# Which of the films that contain zirconium has the desired density of states near the Fermi level?

Our goal is a density of states near the Fermi level of 1.246 states/eV per atom, within 0.040 states/eV per atom, and the candidates are 11 films that contain zirconium. Each is calculated separately with PBEsol using VASP.

Before the search begins, it helps to recall the mean nearest-neighbour distance of each candidate, which earlier calculations have already provided. These values are given in the following table.

<table>
<tr><th>candidate</th><th>crystal structure</th><th>film</th><th>mean nearest-neighbour distance (Å)</th></tr>
<tr><td>Zr4CuAuPt2(110)</td><td>–</td><td>9 Å, Au at the surface</td><td>2.764</td></tr>
<tr><td>ZrRu(110)</td><td>–</td><td>11 Å, Ru at the surface</td><td>2.735</td></tr>
<tr><td>RbZrFeAs2(100)</td><td>I-4m2</td><td>6.3 Å</td><td>2.676</td></tr>
<tr><td>Zr2Hf2CN3(11-20)</td><td>P-3m1</td><td>6.3 Å</td><td>2.138</td></tr>
<tr><td>MgScZr6(111)</td><td>–</td><td>10 Å, Sc at the surface</td><td>2.985</td></tr>
<tr><td>ZrHfZn(110)</td><td>I4mm</td><td>4.5 Å</td><td>2.820</td></tr>
<tr><td>ZrHfAu(001)</td><td>–</td><td>12 Å, Zr at the surface</td><td>2.911</td></tr>
<tr><td>Zr3Si2Ge(110)</td><td>–</td><td>10 Å, Ge at the surface</td><td>2.682</td></tr>
<tr><td>ZrTaC2(110)</td><td>P4/mmm</td><td>6.8 Å</td><td>2.217</td></tr>
<tr><td>ZrHfTi2N4(100)</td><td>I4/mmm</td><td>11.0 Å</td><td>2.136</td></tr>
<tr><td>ZrWN2(11-20)</td><td>P-6m2</td><td>5.5 Å</td><td>2.099</td></tr>
</table>

Since earlier results for films that contain zirconium show that a larger mean nearest-neighbour distance mostly goes with a higher density of states near the Fermi level, the mean nearest-neighbour distance of each candidate serves as a guide in choosing which one to try.

The first candidate is Zr2Hf2CN3(11-20), and its density of states near the Fermi level comes out as 0.651 states/eV per atom. Since the value lies below the target, we turn to a crystal with a larger mean nearest-neighbour distance, namely RbZrFeAs2(100) with 2.676 Å, and obtain 0.654 states/eV per atom. That result is too low, so a crystal with a larger mean nearest-neighbour distance comes next: MgScZr6(111), whose mean nearest-neighbour distance is 2.985 Å. It gives 1.246 states/eV per atom. This crystal is therefore the one the search was looking for.